## Matching a set band gap within a group of crystals that contain tellurium

A band gap of 0.302 eV, within 0.030 eV, is sought among 11 crystals that contain tellurium. Candidates are calculated one after another with revPBE in VASP 6.6.1. The geometries come from an earlier relaxation with PBE. The mean atomic mass of each candidate is already known. It is listed below.

\begin{tabular}{lrr}
\hline
candidate & structure & mean atomic mass (u) \\
\hline
Zn6Be4Te6SeS3 & Pm & 68.45 \\
CdPbTeSe & R3m & 131.55 \\
Sc2GeTe3Se & Imm2 & 89.19 \\
Zn6Be4Te6Se3S & Pm & 73.15 \\
Cd2TeSe & P3m1 & 107.85 \\
Zn3Be2Te3Se2 & R3m & 75.49 \\
Zn3Be2Te3SeS & Pm & 70.80 \\
Zn3Be2Te3S2 & Cm & 66.11 \\
Ge5Te4S & Cm & 90.56 \\
MoTeO6 & I4/m & 39.94 \\
PdPt2Te3 & Cmc2\_1 & 146.56 \\
\hline
\end{tabular}

Earlier results for crystals that contain tellurium suggest a rule. A higher mean atomic mass mostly comes with a smaller band gap. Candidates were chosen with this in mind.

1. The search begins with Zn3Be2Te3S2, which gives 0.583 eV.
2. The value is too high. The search moves to a higher mean atomic mass. Ge5Te4S, with 90.56 u, gives 0.591 eV.
3. The result for Ge5Te4S goes against the rule of thumb. It lies further from the target. Factors other than the mean atomic mass matter as well. The search goes on. Since the value is too high, the search moves to a higher mean atomic mass. For CdPbTeSe, with 131.55 u, 0.194 eV is obtained.
4. A linear estimate from the last two results gives a mean atomic mass of about 120.40 u. The closest remaining crystal is Cd2TeSe, at 107.85 u. Its result is 0.287 eV.

This crystal is the one sought. The search needed four runs in total.